A search among point defects in crystals that contain iron for a given defect formation energy

To find a crystal among 10 point defects in crystals that contain iron whose defect formation energy equals 0.6 eV within 0.1 eV, we calculated the defect formation energy candidate by candidate using PET-OMat-S in UPET.

The candidates and their maximum shift of a host atom, taken from earlier calculations, are summarised in the following table.

| candidate | crystal structure | defect | max. shift of a host atom (Å) |
|---|---|---|---|
| Fe2CoNiB4 | Pm | Fe-on-Ni antisite, cell of 32 atoms | 0.039 |
| BaAl9Fe2 | P6/mmm | Fe vacancy, cell of 23 atoms | 0.100 |
| FeSiAs | half-Heusler | Si vacancy, cell of 23 atoms | 0.071 |
| Al5Fe3 | P4/mmm | Al vacancy (site 3 of 3), cell of 31 atoms | 0.303 |
| FePt | R-3m | Fe vacancy, cell of 31 atoms | 0.033 |
| MnFe3 | P4/mmm | Fe-on-Mn antisite, cell of 32 atoms | 0.010 |
| Fe3Ge | Cu3Au type | Fe vacancy, cell of 31 atoms | 0.043 |
| FeCoNi6 | P4/mmm | Co-on-Ni antisite (next to 4 Fe and 8 Ni), cell of 32 atoms | 0.014 |
| FeCoB | Fmmm | Co-on-Fe antisite, cell of 36 atoms | 0.021 |
| MnFe2Ge | R-3m | Ge-on-Mn antisite, cell of 32 atoms | 0.052 |

Among point defects in crystals that contain iron, earlier results indicate that a larger maximum shift of a host atom is mostly accompanied by a higher defect formation energy. This relation was used to select the next candidate.

The search started with the Co-on-Ni antisite in FeCoNi6, whose defect formation energy comes out as 0.0 eV. As the value lies below the target, the search continued with the Si vacancy in FeSiAs, which has a larger maximum shift of a host atom of 0.071 Å and gives 0.8 eV. A straight line through the last two results puts the target at a maximum shift of a host atom of about 0.057 Å. Of those left, the Ge-on-Mn antisite in MnFe2Ge comes nearest (0.052 Å), and it gives 0.6 eV. This crystal is therefore the one sought, and the search ended after three runs.